## La2ScAlO6 (R-3): finding the biaxial strain in the (0001) plane that gives a chosen in-plane stress

This section determines the biaxial strain in the (0001) plane at which La2ScAlO6 (R-3) attains an in-plane stress of -3.136 GPa, with a tolerance of 0.600 GPa. All runs use SCAN in VASP 6.6.1. Only the settings -1.6, -0.8, +0.8 and +1.6 % can be computed.

The first run, at +1.6 %, gives 6.213 GPa. At this stage the value is too high. Because more stretching needs more tensile stress, the search moves to +0.8 %. The result is 3.219 GPa. A straight line through the last two runs reaches the target at about -0.90 %. The nearest available setting is -0.8 %, and it gives -3.256 GPa. This meets the target of -3.136 GPa. The setting is -0.8 %, with a value of -3.256 GPa, found after three runs.